We want a mean nearest-neighbour distance of 2.5911 Å for HfSeS (single layer), within 0.0020 Å. The setting to change is the share of Se replaced by Te. All runs are PBEsol calculations in VASP. The available settings are 0, 33.3, 50, 83.3 and 100 %. Runs at any other setting are not possible.

Our first calculation is at 83.3 %. It yields 2.6164 Å. This is too high. One run does not show which way to go, so we try 100 %. It gives 2.6273 Å. A straight line through the last two runs reaches the target at about 45 %. The nearest available setting is 50 %. It gives 2.5962 Å. Still not there. We continue in the same direction to 0 %, which gives 2.5654 Å. The target lies between the results at 0 % and 50 %. So we try 33.3 %, which lies between them. It gives 2.5841 Å. The search ends without a match. The settings 33.3 % and 50 % are next to each other, and 2.5911 Å lies between their results. Both miss the tolerance. 50 % comes closest, at 2.5962 Å. Linear interpolation between the two gives about 43 %.